**Searching crystals that contain aluminium for a target effective hole mass**

We look for an effective hole mass of 0.36 mₑ, within 0.04 mₑ, among 15 crystals that contain aluminium. Each candidate is calculated in turn with PBE in Quantum ESPRESSO.

The table below collects the minimum direct gap for every candidate, as found in earlier calculations.

<table>
<tr><th>candidate</th><th>minimum direct gap (eV)</th></tr>
<tr><td>AlGaIn2P4 (R3m)</td><td>0.8</td></tr>
<tr><td>Al3Sb2As (Imm2)</td><td>1.0</td></tr>
<tr><td>BaZrAl2O6 (R32)</td><td>3.1</td></tr>
<tr><td>YSc2AlN4 (P2/m)</td><td>0.3</td></tr>
<tr><td>AlIn5P6 (Pm)</td><td>0.7</td></tr>
<tr><td>Al4P3N (P-43m)</td><td>0.6</td></tr>
<tr><td>YAlGaN3 (P2_1)</td><td>2.6</td></tr>
<tr><td>Al5As2P3 (Imm2)</td><td>1.5</td></tr>
<tr><td>GaAl3N4 (P-43m)</td><td>3.3</td></tr>
<tr><td>AlGa2As3 (R3)</td><td>0.5</td></tr>
<tr><td>AlIn3As2P2 (R3m)</td><td>0.3</td></tr>
<tr><td>Al4Sb3As (Amm2)</td><td>0.4</td></tr>
<tr><td>Al4InSb5 (R3m)</td><td>0.6</td></tr>
<tr><td>Al2CdTe4 (spinel)</td><td>0.7</td></tr>
<tr><td>Al2SeS (Pmn2_1)</td><td>1.8</td></tr>
</table>

The choice is guided by a trend seen earlier for crystals that contain aluminium. Those with a larger minimum direct gap mostly show a larger effective hole mass.

1. The first candidate is Al2SeS, with an effective hole mass of 1.00 mₑ.
2. Too high, so a smaller minimum direct gap is wanted next. YSc2AlN4, with 0.3 eV, gives 0.34 mₑ.

Since this lies within the tolerance, the search ends with this crystal.